This search looks for the biaxial strain in the (111) plane that brings the density of AlAs (zinc blende) to 3.800 g/cm³, to within 0.010 g/cm³, using GFN1-xTB calculations in tblite. Only the settings -2, -1, 0, +1 and +2 % are supported for runs.

At 0 %, the first run yields 3.897 g/cm³.
It is known that stretching a crystal usually lowers its density. As the value so far is too high, +1 % is the appropriate next setting. It yields 3.848 g/cm³.
A straight line through the last two runs reaches the target at about +2.0 %. The nearest available setting is +2 %, which gives 3.799 g/cm³.
The target of 3.800 g/cm³ is met within the tolerance after three runs.